At which share of Sc replaced by Lu does the density of YSc3O6 (R3) reach 5.74 g/cm³, within 0.20 g/cm³? We answer this with PBEsol calculations in GPAW 26.7.0. We can only run the calculations at 0, 33.3, 66.7 and 100 %.

The first run, at 66.7 %, gives 6.88 g/cm³. Since the value is too high and one run cannot tell the direction, we also run at 33.3 %. The result is 5.69 g/cm³. The value lies within the tolerance of the target, so no further runs are needed. Interpolation between the runs puts the exact value of 5.74 g/cm³ at roughly 34.7 %.